Which of 9 crystals of two elements has a volume per atom of 13.398 Å³, within 0.600 Å³? To answer this, I calculated the volume per atom of one candidate after another with LDA in VASP.

The mean atomic mass of each candidate is already known and is listed in the following table.

```
candidate  structure  mean atomic mass (u)
Co5Ru3          Pmm2                 74.73
GdSb       rock salt                139.50
Cu3Pt         P4/mmm                 96.43
GaS        rock salt                 50.89
VO2           rutile                 27.65
BAs        NiAs type                 42.87
In2O           Pn-3m                 81.88
AuSb2       fluorite                146.83
Li13Ge5        P-3m1                 25.19
```

To choose among the candidates, I relied on earlier results for crystals of two elements: in these, the volume per atom is mostly larger where the mean atomic mass is higher.

The first candidate is Co5Ru3, whose volume per atom comes out as 11.037 Å³. Because this is too low, I picked Cu3Pt next, with a higher mean atomic mass (96.43 u). The calculation yields 11.965 Å³. A straight line through the last two results puts the target at a mean atomic mass of about 129.94 u. Of the remaining candidates, GdSb comes nearest (139.50 u), and it gives 28.645 Å³. I stopped the search at this point. The results and the search rule put the wanted mean atomic mass between 96.43 u and 139.50 u, but no untried candidate lies in this interval. Of the crystals I computed, Cu3Pt came closest, at 11.965 Å³.